The task is to find, among 9 crystals that contain indium, one with an effective electron mass of 0.089 mₑ, to within 0.020 mₑ. Each candidate needs its own mBJ calculation in VASP. All calculations use geometries relaxed beforehand with r2SCAN. We start from known values. The next table gives the minimum direct gap of each candidate from earlier work.

```
candidate          minimum direct gap (eV)
AlInO3 (R32)                          4.69
In2SeS (Pmn2_1)                       2.17
LuScAlInO6 (R3)                       5.42
YScInN3 (Cm)                          2.17
YIn4N5 (I4/m)                         1.85
AlInHgTe2S2 (C2)                      1.58
Sc2AlIn2N5 (C2/m)                     2.47
Ga2InSb3 (Imm2)                       0.51
GaIn5As6 (P31m)                       0.66
```

Among crystals that contain indium, those with a larger minimum direct gap mostly have a larger effective electron mass in earlier results, and this guides our choice. The search begins with Ga2InSb3. The calculation yields an effective electron mass of 0.035 mₑ. The result lies below the target. You move to a larger minimum direct gap and pick GaIn5As6 (0.66 eV), which yields 0.051 mₑ. Since the value falls short of the target, AlInHgTe2S2 comes next, with a larger minimum direct gap of 1.58 eV. It gives 0.229 mₑ. After three runs, the search stops. The results and the search rule put the minimum direct gap of the wanted crystal between 0.66 eV and 1.58 eV. No untried candidate falls in this window, so the search returns no crystal. Of all results, GaIn5As6 comes closest, with 0.051 mₑ.